The biaxial strain in the (100) plane required for the mean nearest-neighbour distance of NiPt2IrSi4 (Pm) to reach 2.35 Å, within a tolerance of 0.01 Å, is located by a series of PBEsol runs in VASP 6.6.1. Runs could be performed at -3, -1.5, 0, +1.5 and +3 % only.

At +3 %, a value of 2.40 Å is obtained.

Because stretching a crystal usually moves its atoms apart and the current value was too high, +1.5 % was chosen for the next run, giving 2.39 Å.

A linear estimate from the last two runs places the target near −4.5 %, so the closest available setting, −3 %, is used next and yields 2.35 Å.

This result is within the tolerance, so the search was concluded.

All runs described above are listed in the table below in the order in which they were performed.

| strain (%) | mean nearest-neighbour distance (Å) |
|---|---|
| 3 | 2.40 |
| 1.5 | 2.39 |
| −3 | 2.35 |